I used MACE-MPA-0 in MACE 0.3.16 to find which of 8 films that contain antimony reaches a surface energy of 0.228 J/m². The tolerance was 0.030 J/m², and each run covered one candidate.

Earlier calculations give the mean nearest-neighbour distance of each candidate. Here they are:

```json
[
  {"candidate": "Cr2SbAs(11-20)", "crystal structure": "P-6m2", "film": "7.6 Å", "mean nearest-neighbour distance (Å)": 2.5532},
  {"candidate": "AlIn2SbAs2(11-20)", "crystal structure": "P3m1", "film": "6.6 Å", "mean nearest-neighbour distance (Å)": 2.5838},
  {"candidate": "In5BiSb4(100)", "crystal structure": "Imm2", "film": "9.3 Å", "mean nearest-neighbour distance (Å)": 2.8520},
  {"candidate": "Na3Li3Sb2(11-20)", "crystal structure": "P3m1", "film": "5.1 Å", "mean nearest-neighbour distance (Å)": 2.8543},
  {"candidate": "AlGa3Sb4(010)", "crystal structure": "Cm", "film": "6.5 Å", "mean nearest-neighbour distance (Å)": 2.6457},
  {"candidate": "InAlSb2(11-20)", "crystal structure": "P3m1", "film": "6.7 Å", "mean nearest-neighbour distance (Å)": 2.7106},
  {"candidate": "Sr2InSbN4(100)", "crystal structure": "C2/m", "film": "17.4 Å", "mean nearest-neighbour distance (Å)": 2.3136},
  {"candidate": "AlBSbAs(11-20)", "crystal structure": "R3m", "film": "3.8 Å", "mean nearest-neighbour distance (Å)": 2.1571}
]
```

I went by a trend seen in earlier results for films that contain antimony. Those with a larger mean nearest-neighbour distance mostly have a lower surface energy. I started with AlGa3Sb4(010), which gives 0.444 J/m². The result is above the target. I moved to a crystal with a larger mean nearest-neighbour distance, In5BiSb4(100) with 2.8520 Å. It comes out at 0.362 J/m². Too high, so I picked Na3Li3Sb2(11-20), whose mean nearest-neighbour distance is larger at 2.8543 Å. Its result is 0.230 J/m². So this is the crystal that meets 0.228 J/m².